Searching over the biaxial strain in the (001) plane for a wanted minimum optical phonon frequency in LiC (Immm)

At which biaxial strain in the (001) plane does the minimum optical phonon frequency of LiC (Immm) reach 251.23 cm⁻¹, within 2.00 cm⁻¹? Calculations with MACE-MPA-0 in MACE 0.3.16 should answer this. Keep in mind that runs are restricted to -2, -1, 0, +1 and +2 %.

We start at 0 % and get 259.94 cm⁻¹. The value is above the target. To see which way the setting acts, we try -1 % and get 255.38 cm⁻¹. The last two runs, joined by a straight line, point to about -1.9 %. So the next run is at -2 %, the nearest setting available, and it gives 247.71 cm⁻¹. Between -2 % and -1 % there are no other settings, and the target of 251.23 cm⁻¹ lies between their results. Neither result is within the tolerance, so no setting fits. The best we have is -2 %, giving 247.71 cm⁻¹. A linear estimate places the target near -1.5 %.

Every calculation mentioned above appears below, in running order.

```
strain (%)	min. optical phonon at Γ (cm⁻¹)
0	259.94
-1	255.38
-2	247.71
```